This section searches 13 crystals of two elements for a crystal with a density of 10.104 g/cm³, to within 0.500 g/cm³. Each candidate in turn is calculated in VASP 6.6.1 with r2SCAN.

Each candidate's mean atomic mass is known beforehand and appears in the table below.

```
candidate	mean atomic mass (u)
TaPt2 (I4/mmm)	190.4
SiC (C2/m)	20.0
MgIn3 (Cu3Au type)	92.2
InP (I4/mcm)	72.9
RhRu7 (Amm2)	101.3
GeSn2 (P-3m1)	103.3
CuI (Cmcm)	95.2
LaMg2 (I4_1/amd)	62.5
CaCl2 (rutile)	37.0
SnSb (P4/mmm)	120.2
Fe3Sn (Cu3Au type)	71.6
HfNb2 (cubic Laves)	121.4
InPt (CsCl type)	154.9
```

Among crystals of two elements, a higher mean atomic mass has mostly gone together with a higher density in earlier results, and the search makes use of this.

The first candidate is MgIn3, whose density comes out at 6.330 g/cm³. Since the value falls short of the target, the search moves to HfNb2, whose mean atomic mass of 121.4 u is higher. Its result is 10.223 g/cm³. The crystal sought is therefore this one, found within the tolerance of the target after two runs.